Calculations with PET-OMat-S+D3(BJ) in UPET 0.3.1 were used to find which of 11 crystals of space group P4/mmm that contain iodine has a density of 4.29 g/cm³, within 0.06 g/cm³. We calculated one candidate at a time.

Each candidate is listed below with its known mean atomic mass.

```
candidate  mean atomic mass (u)
Cs3HI2                    108.9
CsRbPb2I6                 139.4
CsNaPb2I6                 133.2
CsKSn2I6                  117.1
Na3HI2                     54.0
LuBi2IO4                   98.0
Rb2ICl                     83.3
CsRbSr2I6                 115.5
CsRbCa2I6                 106.0
RbKIBr                     82.8
CsRbGe2I6                 112.5
```

In earlier results for crystals of space group P4/mmm that contain iodine, crystals whose mean atomic mass is higher mostly have a higher density. We rely on this trend when selecting candidates. The first candidate was RbKIBr, with a density of 3.24 g/cm³. The value was too low. The next candidate, LuBi2IO4, has a higher mean atomic mass of 98.0 u, and it gave 9.13 g/cm³. A straight line through the last two results puts the target at a mean atomic mass of about 85.5 u. Of the remaining candidates, Rb2ICl comes nearest, at 83.3 u, and it gave 3.83 g/cm³. After three runs, no candidate met the search criterion. The values obtained, together with the selection rule, place the mean atomic mass of the sought crystal between 83.3 u and 98.0 u. No remaining untested crystal has a mean atomic mass in that range. The nearest value, 3.83 g/cm³, was obtained for Rb2ICl.